**A target formation energy among crystals that contain holmium**

Let's search 12 crystals that contain holmium for one whose formation energy comes to -0.82 eV/atom, within 0.07 eV/atom, calculating one candidate at a time with PBEsol in the unnamed code.

So we start from what earlier calculations give for the mean nearest-neighbour distance of each candidate:

```
candidate              mean nearest-neighbour distance (Å)
HoAgTe2 (I4_1/amd)                                  3.0079
HoOs2Sn2 (I4/mmm)                                   2.7464
HoRu2Ge2 (I4/mmm)                                   2.5771
HoAgSe2 (I4_1/amd)                                  2.8011
Ho3ScN4 (Pm-3m)                                     2.3638
LaHo3N4 (Pm-3m)                                     2.4716
HoAgS2 (I4_1/amd)                                   2.6767
Ho3YN4 (Pm-3m)                                      2.4095
HoRu2Sn2 (I4/mmm)                                   2.7381
HoOs2Pb2 (I4/mmm)                                   2.8009
HoIr2Sn2 (I4/mmm)                                   2.7386
HoNiSb (half-Heusler)                               2.7130
```

Going by earlier results for crystals that contain holmium, those whose mean nearest-neighbour distance is larger mostly have a formation energy that is higher. That steers the next pick. The first candidate is Ho3YN4, and it gives -1.76 eV/atom. Below the target. Next is HoAgS2, whose mean nearest-neighbour distance is larger at 2.6767 Å, giving -1.31 eV/atom. A linear estimate from the last two results suggests a mean nearest-neighbour distance of roughly 2.9677 Å. The nearest remaining candidate is HoAgTe2, with 3.0079 Å, and it gives -0.82 eV/atom. That matches -0.82 eV/atom, so the search ends here after three runs.